**Identifying a crystal of specified effective hole mass among crystals of four elements**

Among 13 crystals of four elements, one with an effective hole mass within 0.020 mₑ of 0.222 mₑ is sought. Calculations are performed with HSE06 in VASP 6.6.1 for a single candidate at a time. The table below lists the band gap of the candidates, taken from earlier calculations.

| candidate | band gap (eV) |
|---|---|
| Cd2SiSnP4 (I-4) | 2.021 |
| ZnIn2Se2S2 (Cmm2) | 1.993 |
| Zn2GePbP4 (I-4) | 1.232 |
| Zn2SiSnP4 (I-4) | 2.051 |
| Zn4SiSn3P8 (C2) | 1.983 |
| AlCdSbSe (R3m) | 1.230 |
| GaCd2CuS4 (I-42m) | 1.923 |
| BeAg2SnS4 (I-4) | 2.179 |
| Cd4SiGeO8 (P2/m) | 2.432 |
| LiAlCd2Te4 (I-42m) | 2.385 |
| Zn2GaCuS4 (I-42m) | 2.608 |
| AlCd2AgTe4 (I-42m) | 1.760 |
| AlGaCu2Te4 (I-4) | 1.634 |

For crystals of four elements, earlier results indicate that the effective hole mass is mostly larger where the band gap is larger. This trend is used to choose the next candidate.

1. Starting with Cd4SiGeO8, one obtains an effective hole mass of 2.106 mₑ.
2. The value is above the target. A smaller band gap is therefore sought, and AlCdSbSe (1.230 eV) is calculated next, giving 0.215 mₑ.

It is thus the crystal that was sought, and the search ends here.